Among 9 crystals of space group P-4m2, which has a maximum zone-centre phonon frequency without LO shift of 328 cm⁻¹? We accept a deviation of 10 cm⁻¹. The maximum zone-centre phonon frequency without LO shift comes from GFN1-xTB calculations in tblite, one candidate at a time. From earlier calculations, the candidates have these mean nearest-neighbour distances:

```
candidate  mean nearest-neighbour distance (Å)
B2AsN                                   1.7891
Al4AsP3                                 2.3956
Be4Te3Se                                2.3534
Si3Ge4Sn                                2.4782
Ga4AsP3                                 2.4505
AlIn5P6                                 2.5334
Si2GeSn                                 2.4965
Ga2AsP                                  2.4592
In4SbAsP2                               2.6219
```

Among crystals of space group P-4m2, those with a larger mean nearest-neighbour distance mostly have a lower maximum zone-centre phonon frequency without LO shift, according to earlier results. The search follows this.

First comes Be4Te3Se, with a result of 665 cm⁻¹.

The value is too high. Next comes In4SbAsP2, whose mean nearest-neighbour distance is larger, at 2.6219 Å. It gives 333 cm⁻¹.

That matches the target of 328 cm⁻¹. The search ends here.